For AlPd4RuI2 (single layer), the aim is to find the biaxial strain in its plane at which the mean nearest-neighbour distance comes to 2.7259 Å within 0.0004 Å. Calculations with PBE, carried out in VASP, settle the matter. The calculations, however, can be carried out only at the settings 0, +1, +2 and +3 %, and the answer must therefore be sought among these values.

The first run, at 0 %, gives 2.7273 Å.

The search began at an end of the available settings, where the result proved too high. With every remaining option on the opposite side, the natural next step was +1 %, and it produced 2.7259 Å. That is close enough to 2.7259 Å, so no further run is needed.